The biaxial strain in the (0001) plane is sought at which the density of Ni3S2 (R32) reaches 5.72 g/cm³, within 0.02 g/cm³. This is answered by calculations with MACE-MPA-0 in MACE 0.3.16. Available settings: -3, -1.5, 0, +1.5 and +3 %. No other settings can be run.

The search is started at -1.5 %. The result is 6.05 g/cm³. The present value is too high. The side to search is set by a known relation: stretching a crystal usually lowers its density. Accordingly 0 % is used. It yields 5.94 g/cm³.

The last two runs are joined by a straight line. It meets the target at about +3.0 %. At +3 %, the nearest setting, 5.72 g/cm³ is found. With this, the tolerance is met after three runs. No further runs are made.